# Searching crystals of space group C2/m for the desired Debye temperature

This section follows a search through 15 crystals of space group C2/m for a Debye temperature of 377.49 K, with a tolerance of 10.00 K, where each candidate was calculated in turn with MACE-MPA-0+D3(BJ) in MACE. Previous calculations supply the volume per atom for all candidates, listed in the table that follows.

```
candidate,volume per atom (Å³)
Ca2TaBiO6,14.08
ScZn2Al2InO8,11.07
Y2Sc9GaN12,11.65
Hf2Zn2GeO8,12.26
LaLuO3,14.18
Zr3GeO8,12.18
SrCaO4,13.90
Ce3SnO8,12.84
Mg4ZrTiO8,11.38
YSc2In3N6,12.51
In2CuAuO4,14.59
LuYO3,13.03
Sr2TaBiO6,14.97
Ce3HfO8,12.69
Ce3ZrO8,12.80
```

For crystals of space group C2/m, previous results indicate that the Debye temperature is mostly lower when the volume per atom is larger, and the search made use of this.

For Ce3HfO8, the first candidate, the calculated Debye temperature is 415.42 K. Being too high, the result leads to LuYO3, a candidate with a larger volume per atom of 13.03 Å³. Its calculation gives 381.11 K. This is the crystal the search was looking for, so no further candidates were examined.